Which pressure gives the wanted mean nearest-neighbour distance for SnPb6S7 (R-3m)

The question was which pressure brings the mean nearest-neighbour distance of SnPb6S7 (R-3m) to 2.9628 Å, give or take 0.0040 Å. I answered it with PBE runs in VASP. We can only run it at 0, 1.5, 3 and 4.5 GPa.

At 0 GPa, the result was 2.9871 Å. We are too high at this point. It is known that pressure usually brings the atoms closer together. That points to 1.5 GPa, which gives 2.9602 Å. This lies within the tolerance of the target. The search took two runs. Between the runs, an interpolation puts exactly 2.9628 Å near 1.36 GPa.